# Ga2In2SeS3 (P3m1): setting the band gap by adjusting the biaxial strain in the (0001) plane

To find the biaxial strain in the (0001) plane at which Ga2In2SeS3 (P3m1) has a band gap of 1.374 eV (within 0.020 eV), I did a series of HSE06@PBE runs with GPAW. These calculations start from structures relaxed earlier with PBE+D3(BJ). I should mention that I'm limited to 0, +0.5, +1 and +1.5 %, and runs at any other setting aren't possible.

A first calculation at 0 % came out at 1.594 eV. The first run used a setting at one end of the range, and its result was too high. That leaves only the settings on one side, so I tried +0.5 % next, which gave 1.491 eV.

A straight line through the last two runs reaches the target at about +1.07 %. The nearest available setting is +1 %, which gave 1.388 eV. That falls within the tolerance, so no further runs were needed.